Which share of Ag replaced by Pd brings the bulk modulus of Ag (fcc) to 117.80 GPa, give or take 4.00 GPa? The calculations below, done with PBEsol in VASP, settle it. Settings other than 0, 25, 50, 75 and 100 % could not be run, so only those values are covered.

I began at 100 % and got 205.14 GPa. With the first run at the end of the range already too high, the search could only move one way. Running 75 % gave 180.27 GPa. Right direction, not far enough. Going further to 25 % gives 137.27 GPa. A straight line through the last two runs reaches the target at about 2 %. The nearest available setting is 0 %, which gives 118.26 GPa. Done: 0 % gives 118.26 GPa, close enough to 117.80 GPa, after four runs.